This search goes through 9 crystals that contain lutetium, one at a time, until one shows a volume per atom of 22.49 Å³ within 0.50 Å³. Method: PBE in CP2K.

Known mean atomic mass of each candidate:

<table>
<tr><th>candidate</th><th>structure</th><th>mean atomic mass (u)</th></tr>
<tr><td>LaLuS2</td><td>P4/mmm</td><td>94</td></tr>
<tr><td>LuB2</td><td>P6/mmm</td><td>66</td></tr>
<tr><td>LuScBiP</td><td>P2/m</td><td>115</td></tr>
<tr><td>LaLuO3</td><td>C2/m</td><td>72</td></tr>
<tr><td>LuPd3</td><td>Cu3Au type</td><td>124</td></tr>
<tr><td>LuAl2</td><td>cubic Laves</td><td>76</td></tr>
<tr><td>LaLuAl2O6</td><td>I-42m</td><td>46</td></tr>
<tr><td>LuVO4</td><td>I4_1/amd</td><td>48</td></tr>
<tr><td>LuScSi2O7</td><td>C2</td><td>35</td></tr>
</table>

Earlier results for crystals that contain lutetium show that those with a higher mean atomic mass mostly have a larger volume per atom. This guides the choice.

The first candidate is LaLuO3. Its volume per atom comes out as 15.11 Å³.

That is below the target, so the next candidate should have a higher mean atomic mass: LuScBiP, whose mean atomic mass is 115 u. It gives 24.06 Å³.

The value lies above the target. A lower mean atomic mass is called for, and LaLuS2, at 94 u, gives 22.80 Å³.

The search ends here, with this crystal as the answer.